Strain along [11-20] under uniaxial stress as a means of setting the volume per atom of WMo3N4 (P-6m2)

Calculations with PBEsol in the unnamed plane-wave code are used to locate the strain along [11-20] under uniaxial stress at which the volume per atom of WMo3N4 (P-6m2) reaches 9.991 Å³ to within 0.009 Å³. Runs are limited to -1.6, -0.8, 0, +0.8 and +1.6 %, and no intermediate settings are available.

We begin at −0.8 %, which gives 9.904 Å³. So far the value is too low. It is known that stretching a crystal usually gives it more volume. The search therefore moves to +0.8 %, which gives 9.991 Å³. With this, the target of 9.991 Å³ is met within the tolerance, and the search stops here.